# Which of the crystals of space group P-1 meets the volume per atom requirement

Which of 12 crystals of space group P-1 has a volume per atom of 14.32 Å³, within 0.20 Å³? To answer this, the volume per atom is calculated with PBE+U in VASP 6.6.1 for one candidate after another.

For each candidate, the mean atomic mass is already known and is given in the following table.

\begin{tabular}{lr}
\hline
candidate & mean atomic mass (u) \\
\hline
Sr3CoRu2O9 & 44.5 \\
TiVMn2O6 & 30.5 \\
MnAgAsO4 & 43.1 \\
Sc3Mn2FeO9 & 29.6 \\
Ca2CoTe3O9 & 44.4 \\
NaLiFeF5 & 22.6 \\
Mn2NiO2F5 & 29.6 \\
K2Co3Ge5O14 & 35.1 \\
Li3Mn2Ni2O8 & 25.1 \\
CaV4Cr3O12 & 29.6 \\
Rb6FeGe2O8 & 49.5 \\
Li2Mn2CrO7 & 24.0 \\
\hline
\end{tabular}

In earlier results for crystals of space group P-1, the mean atomic mass and the volume per atom mostly rise together, so that a higher mean atomic mass tends to mean a larger volume per atom. The candidates are picked with this in mind.

The first candidate is Ca2CoTe3O9, and its volume per atom comes out at 16.25 Å³.

The result is above the target. We therefore move to a crystal with a lower mean atomic mass, namely K2Co3Ge5O14 (35.1 u), which gives 13.95 Å³.

That is too low. A candidate with a higher mean atomic mass is needed, so MnAgAsO4 (43.1 u) comes next and gives 14.22 Å³.

The result lies within the tolerance, which makes this the crystal the search set out to find.